Among 9 crystals of space group F-43m, a crystal with an effective electron mass of 0.168 mₑ is sought, with a tolerance of 0.010 mₑ. Each candidate is calculated in turn, using mBJ in VASP. The crystal structures had been relaxed with PBE before these calculations.

For each candidate, the band gap is available from earlier calculations. The table that follows gives these values.

```
candidate   band gap (eV)
BaSrTiSnO6            3.3
Al5AgSe8              1.0
SiCO4                 7.6
RbClO4                9.0
ZnAl4CdO8             4.9
K2MgPbO4              3.1
KNaNbSbO6             3.1
MgZnGa4O8             4.6
K2MgSnO4              4.3
```

Earlier results for crystals of space group F-43m point to a relation between band gap and effective electron mass. A larger band gap mostly comes with a larger effective electron mass. The search is guided by this relation.

The first calculation is for K2MgPbO4. It yields an effective electron mass of 0.584 mₑ. The result is above the target. The next candidate, Al5AgSe8, has a smaller band gap of 1.0 eV and gives 0.164 mₑ. The result meets the target of 0.168 mₑ within the tolerance. This crystal is the one sought, and the search ends after two runs.